Among 13 crystals that contain indium, we want one with a minimum direct gap of 3.729 eV, give or take 0.100 eV. The calculations use LDA in Quantum ESPRESSO and treat one candidate per run.

To guide the choice, here is the mean atomic mass of every candidate, known before the search.

\begin{tabular}{lrr}
\hline
candidate & structure & mean atomic mass (u) \\
\hline
GaIn5P6 & Pm & 69.14 \\
Ga5InN6 & P-3m1 & 45.62 \\
Sc2AlInO6 & R3 & 32.77 \\
AlGaInAs3 & P3m1 & 72.72 \\
TaInO4 & P-4m2 & 59.96 \\
AlIn2As3 & I-4m2 & 80.23 \\
In3AsP2 & I-4m2 & 80.22 \\
In2CdTe4 & I-4 & 121.78 \\
ScGaIn4N6 & P3m1 & 54.83 \\
In5BN6 & P31m & 55.75 \\
Y3AlGaIn3N8 & Cm & 51.25 \\
In4Se3S & P3m1 & 91.03 \\
Al2Ga2InN5 & R3m & 37.83 \\
\hline
\end{tabular}

Earlier results for crystals that contain indium show that those with a higher mean atomic mass mostly have a smaller minimum direct gap. This guides which candidate to try next.

First up is AlGaInAs3, with a result of 0.168 eV. That is too low, so the next candidate has a lower mean atomic mass: Sc2AlInO6, with 32.77 u. It gives 3.769 eV. Its result is within the tolerance, so the search stops here with this crystal as the answer.